Here the question is at what pressure the entropy at 298 K of Rh (fcc) comes to 29.01 J/(K·mol of atoms) within 0.20 J/(K·mol of atoms), and it is answered by PBEsol calculations run in Quantum ESPRESSO. Only the settings 0, 5, 10, 15 and 20 GPa were accessible in the calculations.

Starting at 0 GPa, the calculation yields 30.81 J/(K·mol of atoms). Here the opening run sat at a limit of the range and came out too high. The search therefore turns to the remaining side, where 5 GPa gives 29.93 J/(K·mol of atoms). The linear estimate based on the last two runs is about 10.2 GPa. Running at the nearest available setting, 10 GPa, yields 29.14 J/(K·mol of atoms). The result meets the target of 29.01 J/(K·mol of atoms) within the tolerance, which ends the search.